## Finding the biaxial strain in its plane at which ZrS2 (single layer) reaches a target band gap

At which biaxial strain in its plane does the band gap of ZrS2 (single layer) reach 1.05 eV, within 0.02 eV? Calculations with PBEsol in FLEUR are used to find it. The structures used here come from an earlier relaxation with r2SCAN. Runs are possible at -1.5, -0.75, 0, +0.75 and +1.5 % only.

Run 1, at +1.5 %: 1.33 eV. The value from the first run, taken at a range limit, exceeds the target. The search continues on the one open side with 0 %, which gives 1.18 eV.

The last two results, joined by a straight line, reach the target at about -1.30 %. At -1.5 %, the nearest available setting, the result is 1.00 eV. A straight line through the last two runs reaches the target at about -1.08 %. The nearest available setting is -0.75 %, which gives 1.09 eV. The search ends without a match. Interpolating linearly between -1.5 % and -0.75 % puts 1.05 eV near -1.08 %, but no available setting lies there. -0.75 % comes closest, at 1.09 eV.